# Matching a wanted elastic constant C12 within crystals of four elements

Using PET-OMAD-S in UPET 0.3.1, we calculate the elastic constant C12 of 10 crystals of four elements one after the other until one of them comes within 5 GPa of 42 GPa.

Earlier calculations provide the volume per atom of every candidate, as summarized in the following table.

```
candidate   structure  volume per atom (Å³)
HfAlIrRu        F-43m                 15.05
Li2AlGaSe4        I-4                 22.94
Nb2VCN2          I4mm                 10.12
Y3Sc2AlN6        P3m1                 12.22
CaMgW2O8          I-4                 11.81
Y2Sc3GaN6          R3                 14.05
AlGaCdTe4         I-4                 31.54
In5AsP2N2       I-4m2                 21.50
Ga2In2Sb3P       P3m1                 29.12
Ta2NbMoC2        P3m1                 13.28
```

In crystals of four elements, as earlier results show, the elastic constant C12 mostly decreases as the volume per atom becomes larger. This served as our guide in the search. For AlGaCdTe4, the first candidate, the calculated elastic constant C12 is 17 GPa. The result is below the target. We therefore pick Ga2In2Sb3P, whose volume per atom is smaller at 29.12 Å³, and obtain 37 GPa. Since this crystal meets the target, we stop here.